## Strain along [001] under uniaxial stress required for a given volume per atom of AlCoAg (I4mm)

This entry determines the strain along [001] under uniaxial stress at which the volume per atom of AlCoAg (I4mm) reaches 14.03 Å³, within 0.01 Å³, using PBE calculations in VASP 6.6.1. Of all possible settings, only -1.6, -0.8, 0, +0.8 and +1.6 % are covered by calculations.

Starting at 0 % yields 14.00 Å³. The value so far is too low. Since stretching a crystal usually gives it more volume, the next setting is +0.8 %, on the side this points to. It gives 14.03 Å³. At +0.8 %, with 14.03 Å³, the target of 14.03 Å³ is met. The search took two runs.